The search covers 10 sheets that contain lead, looking for an ionisation energy of 5.86 eV within 0.10 eV, and each candidate is calculated individually with HSE06 in VASP. These calculations start from structures that had already been relaxed with PBE.

The table below lists the band gap for each candidate, taken from earlier calculations.

| candidate | band gap (eV) |
|---|---|
| Pb3Br4Cl2 | 3.753 |
| Ge6Pb2Se5S3 | 1.375 |
| PbCl2 | 4.066 |
| PbBi2Te4 | 1.443 |
| GePbO2 | 3.250 |
| PtPbSe4 | 0.491 |
| SnPbI4 | 2.812 |
| PbBr2 | 3.637 |
| PbI2 | 3.275 |
| AgPb4ClO4 | 3.849 |

Since earlier results for sheets that contain lead show that a larger band gap mostly comes with a higher ionisation energy, that relation is used to decide which candidate to try.

The search begins with Ge6Pb2Se5S3, for which the ionisation energy is 5.05 eV. The result is too low, so a crystal whose band gap is larger comes next. That is SnPbI4 (2.812 eV), which gives 6.60 eV. Being too high, this calls for a candidate with a band gap that is smaller. PbBi2Te4, at 1.443 eV, gives 5.84 eV. This crystal fits the requirement, so no further candidates need to be checked.